**Strain normal to the plane of Mg3Zn5S8 (Pm) as a function of biaxial strain in the (100) plane**

The aim is to find the biaxial strain in the (100) plane at which the strain normal to the plane of Mg3Zn5S8 (Pm) reaches -0.984 %, within 0.200 %. This is determined with LDA calculations in VASP. Runs are available at -2, -1, +1 and +2 % and at no intermediate or further settings.

A first run at -1 % results in 0.962 %. It is known that a crystal that is stretched in a plane usually gets thinner across it. With the current value too high, this points to +2 % as the next setting. The run gave -1.828 %.

The straight line through the two most recent results crosses the target at about +1.1 %. At +1 %, the nearest setting available, the result is -0.931 %. This is within the tolerance, so the search ends after three runs.